### Selection by change in volume per atom among indium-doped crystals that contain nitrogen

Among 11 indium-doped crystals that contain nitrogen, the one with a change in volume per atom of 4.988 %, within 0.100 %, is sought. Candidates are calculated one after another with PET-OMat-S, using UPET. Values of distance to the site's neighbours from earlier calculations are available for all candidates and are given below.

```
candidate,crystal structure,defect,mean distance to neighbours (Å)
Si3Ge3N8,Pm,"In-doped, cell of 28 atoms",2.0309
AlN,wurtzite,"In-doped, cell of 36 atoms",2.1196
Al2GaN3,Cmc2_1,"In-doped, cell of 24 atoms",2.1150
Zn3Si2GeN6,P31m,"In-doped, cell of 36 atoms",2.1653
Si3GeSn2N8,C2,"In-doped, cell of 28 atoms",2.1086
HgSiN2,R3m,"In-doped, cell of 28 atoms",2.0601
TaN,P6_3/mmc,"In-doped, cell of 32 atoms",2.3677
Si3N4,I-43d,"In-doped, cell of 28 atoms",2.0842
LiSi2N3,Cmc2_1,"In-doped, cell of 36 atoms",2.0897
Al3Ga5N8,Cm,"In-doped, cell of 32 atoms",2.1155
ZnGeN2,R3m,"In-doped, cell of 28 atoms",2.1783
```

Earlier results for indium-doped crystals that contain nitrogen show that a larger distance to the site's neighbours mostly goes with a smaller change in volume per atom. This tendency guided the choice of candidates.

In-doped AlN is calculated first and gives 2.451 %.

The value falls short of the target. The next candidate therefore has a smaller distance to the site's neighbours: In-doped Si3Ge3N8, at 2.0309 Å, which gives 5.087 %.

Its value lies within the tolerance, and it is thus the crystal sought.